**Adjusting share of Zn replaced by Mg to reach a set volume per atom for ZnO (zinc blende)**

For ZnO (zinc blende), the share of Zn replaced by Mg giving a volume per atom of 11.40 Å³ within 0.02 Å³ is sought by calculation (LDA, GPAW 26.7.0). Runs can be set up at 0, 25, 50, 75 and 100 %. Intermediate settings are not possible.

Run 1, at 25 %, gives 11.27 Å³. With the value too low and only one run so far, the next run is at 0 %. It gives 11.21 Å³.

The last two runs, joined by a straight line, put the target near 79 %. At 75 %, the nearest setting, the result is 11.43 Å³. Bracket 25 % to 75 %. Intermediate run at 50 %: 11.34 Å³. Between 50 % and 75 % there is no further setting, and the target 11.40 Å³ lies between their results without either being within tolerance. Nearest result: 11.43 Å³, from 75 %. Estimated crossing by straight line: about 67 %.